This search goes through 11 crystals of space group P3m1 to find one with a volume per atom of 15.15 Å³, within 0.60 Å³. Candidates are calculated one by one with PBE+D3(BJ), using CP2K 2026.2. The following table shows each candidate with its known mean atomic mass.

| candidate | mean atomic mass (u) |
|---|---|
| Al2SbAs | 63 |
| CdCuS2 | 60 |
| Hg2AsI | 151 |
| Al4Se3S | 47 |
| Cu2AsCl | 59 |
| Al6PN5 | 22 |
| AlGa3As2N2 | 52 |
| LiBO2 | 12 |
| Al2PN | 25 |
| ZnCd2SeS2 | 72 |
| Al2GaSb2As | 74 |

To decide which candidate to try, we use what is known about crystals of space group P3m1. Earlier results show that those with a higher mean atomic mass mostly have a larger volume per atom.

Starting with Al6PN5, we obtain 11.65 Å³. This is too low, so the next candidate should have a higher mean atomic mass. We take Al4Se3S, whose mean atomic mass is 47 u. It gives 23.70 Å³. Linear estimate: a mean atomic mass of about 29 u. Nearest candidate left: Al2PN, with 25 u. Result: 14.87 Å³. The result lies within the tolerance around the target, which makes this crystal the answer to the search.